This search covers 8 films that contain vanadium. The goal is an ionisation energy of 6.886 eV, within 0.090 eV. Candidates are calculated one at a time with PBE in SIESTA 5.4.2. For each candidate, the band gap is already known from previous calculations. The table collects them.

| candidate | crystal structure | film | band gap (eV) |
|---|---|---|---|
| VCrO4(110) | I4_1md | 6.8 Å | 0.256 |
| V2Cd2O7(110) | C2/m | 16.6 Å | 2.538 |
| VNiSi(110) | half-Heusler | 7.8 Å | 0.000 |
| VMnO4(001) | P2_1/c | 4.9 Å | 0.871 |
| LuYV2O8(100) | I-4m2 | 3.6 Å | 3.185 |
| Na4VSbAs4(010) | I222 | 7.0 Å | 0.294 |
| NbVO5(100) | Pmn2_1 | 7.4 Å | 2.054 |
| Zr3VO8(001) | Immm | 6.8 Å | 0.324 |

The choice is guided by earlier results for films that contain vanadium. In those, the band gap and the ionisation energy mostly increase together. A larger band gap therefore points to a higher ionisation energy.

The first calculation is for Na4VSbAs4(010). It gives 3.563 eV. The result is below the target. The next candidate should have a larger band gap. We take LuYV2O8(100), whose band gap is 3.185 eV. It gives 6.871 eV. The result is close enough to the target. This crystal is the answer.